We look for a crystal among 13 point defects in crystals that contain cadmium with a change in volume per atom of 0.9 %. A result within 0.1 % counts. Each candidate is calculated on its own with PET-OMat-S in UPET.

We already have the distance to the site's neighbours for each candidate from earlier calculations. Here they are.

```
candidate    crystal structure                                                             defect  mean distance to neighbours (Å)
HgCdTe2                    R3m                                         Sb-doped, cell of 28 atoms                           3.0212
ZnCdTe2                   P3m1                 11.1% Li, −0.5% biaxial strain in the (0001) plane                           2.7000
Al2CdSe4                   I-4                                         Ag-doped, cell of 35 atoms                           2.6838
MgZn4CdO6                   Cm                                         Al-doped, cell of 24 atoms                           1.8311
Cd4Se3S                  P-43m                                         Cl-doped, cell of 32 atoms                           2.8871
Cd4TeSeS2                 Pmm2                                         Sb-doped, cell of 32 atoms                           2.7514
CdSiO3                     R32                                         Li-doped, cell of 40 atoms                           1.9046
Cd3TeS2                   P3m1  P-doped, −3% biaxial strain in the (0001) plane, cell of 24 atoms                           2.5007
BeCd3S4                  P-43m                                         Se-doped, cell of 32 atoms                           2.2993
Cd3Hg2S5                   R3m                                                              5% Bi                           2.8190
Cd8Te3Se4S                P3m1                                                           12.5% Au                           2.6754
ZnCdSn2O6                   R3                                         Cr-doped, cell of 40 atoms                           2.0403
Zn5Cd2Se2S5                R3m                                                           12.5% Sb                           2.6124
```

Earlier results for point defects in crystals that contain cadmium show a trend. Those with a larger distance to the site's neighbours mostly have a larger change in volume per atom. I used this to choose the next candidate.

The first candidate is Sb-doped Cd4TeSeS2. Its change in volume per atom comes out as 1.6 %.

Since the result is too high, we look for a smaller distance to the site's neighbours. Zn5Cd2Se2S5 with 12.5% Sb has 2.6124 Å. Its result is 0.8 %.

With 0.8 %, Zn5Cd2Se2S5 with 12.5% Sb meets the target. The search took two runs in total.